## Using the biaxial strain in the (10-10) plane to bring the density of ZnS (wurtzite) to a chosen value

The question was at which biaxial strain in the (10-10) plane the density of ZnS (wurtzite) would reach 4.15 g/cm³, within 0.01 g/cm³, and we answered it with PBEsol calculations in SIESTA. Only the settings -0.75, 0, +0.75 and +1.5 % are admissible for the calculations.

We opened with a run at 0 %. It returned 4.12 g/cm³. Since stretching a crystal usually lowers its density, and our value was too low, we went to −0.75 % next. It came out at 4.16 g/cm³. This was close enough to 4.15 g/cm³, so no further runs were needed. Interpolated between the runs, the exact value of 4.15 g/cm³ sat at about −0.563 %.